### Searching crystals that contain germanium for a chosen minimum direct gap

The goal was to find, among 13 crystals that contain germanium, a crystal with a minimum direct gap of 2.381 eV, give or take 0.100 eV. Candidates were calculated one by one with LDA in PySCF 2.15.1. The atomic positions and cells came from an earlier relaxation with PBEsol.

Before the search, the mean atomic mass was on hand for all candidates:

```
candidate                  mean atomic mass (u)
Zr3Ge3N8 (R3)                                43
Si3Ge5 (P3m1)                                56
GeO2 (I4_1/amd)                              35
SiGe (P3m1)                                  50
HfGeO3 (cubic perovskite)                    60
TiGeO3 (cubic perovskite)                    34
Si3Ge5 (P-43m)                               56
Ge2SnTe2Se (Cm)                             100
GeO2 (P3_121)                                35
GeSiO3 (cubic perovskite)                    30
SiGe2 (P-3m1)                                58
Ge2SnS3 (P3m1)                               60
TiGeO4 (Cmmm)                                31
```

This rule held for crystals that contain germanium in earlier results: those with a higher mean atomic mass mostly had a smaller minimum direct gap. It shaped the order of the search. The calculation for Si3Ge5 (P-43m), the first candidate, gave 0.502 eV. The value was too low, pointing to a lower mean atomic mass. The next candidate, TiGeO4 with 31 u, gave 1.073 eV. Too low, and the search moved to a lower mean atomic mass, choosing GeSiO3 (30 u), which gave 2.372 eV. This was the crystal in question, since its value lay within the tolerance of the target.